To identify which of 9 crystals of space group I4/mmm has a formation energy of -2.2956 eV/atom within 0.0500 eV/atom, we compute the formation energy of individual candidates sequentially with HSE06 in the unnamed plane-wave code.

Earlier calculations provide the mean nearest-neighbour distance for every candidate, as summarised in the following table.

```
candidate     mean nearest-neighbour distance (Å)
Ba2Fe2H2Se2O                                 2.48
Hf2N2O                                       2.02
Ag3Pt                                        2.87
Au3Pt                                        2.85
Bi2SeO2                                      2.50
Ti2TaW5                                      2.75
Cu3Pt                                        2.61
W2Mo3                                        2.72
Hf2TaC3                                      2.25
```

The choice of the next candidate is informed by earlier results for crystals of space group I4/mmm, in which the formation energy tends to be higher where the mean nearest-neighbour distance is larger.

For the first candidate, Cu3Pt, the calculation yields -0.1675 eV/atom. This result is too high, so a crystal with a smaller mean nearest-neighbour distance is chosen next: Hf2N2O, with a mean nearest-neighbour distance of 2.02 Å. It gives -2.3049 eV/atom. Accordingly, this is the crystal in question, and the search ends here.